This section determines the share of Zn replaced by Cd for which the lattice parameter a of ZnTe (zinc blende) is 6.18 Å within 0.02 Å. All runs use PBEsol in Quantum ESPRESSO 7.5. Runs are available at 0, 25, 50, 75 and 100 % and at no intermediate or further settings.

At 75 %, the first calculation gives 6.39 Å.

The result is too high. A second run at 25 % is needed to see the direction of the change and gives 6.18 Å. Since this is close enough to 6.18 Å, the search is complete.